**Selecting from films with (010) faces a crystal with a chosen electron affinity**

We now seek, among 8 films with (010) faces, a crystal with an electron affinity of 2.944 eV, allowing 0.060 eV. The electron affinity is obtained with PBE in CP2K for one candidate after another. All crystal structures were first relaxed with a different method, namely PBEsol, and then used in these calculations.

We begin from the band gap of the candidates, available from earlier calculations and listed below.

```
candidate	crystal structure	film	band gap (eV)
ScTaO4(010)	P2/c	11.4 Å	4.04
AlGaInN3(010)	Cm	8.1 Å	1.12
Al3InAs4(010)	Cm	10.2 Å	0.85
Al4AsP3(010)	Cm	3.9 Å	2.20
Li2TaNbO6(010)	Amm2	9.8 Å	3.09
RbK5Cl6(010)	C2/m	20.0 Å	4.40
SrTaNO2(010)	Pmc2_1	17.2 Å	1.60
GaInN2(010)	Pmc2_1	17.5 Å	0.54
```

Among films with (010) faces, a larger band gap has mostly gone together with a smaller electron affinity in earlier results, and the search makes use of this.

First we calculate GaInN2(010), which gives 4.590 eV. To bring the value down, we move to a larger band gap and take Li2TaNbO6(010), at 3.09 eV. The calculation gives 4.562 eV. The result lies above the target. We therefore turn to a crystal with a larger band gap, namely RbK5Cl6(010) (4.40 eV), and obtain 1.428 eV. Joining the last two results by a straight line, we expect the target at a band gap of about 3.77 eV. Among those left, ScTaO4(010) (4.04 eV) is nearest and gives 2.966 eV. Its result lies within the tolerance of the target, so this is the crystal sought, found after four runs.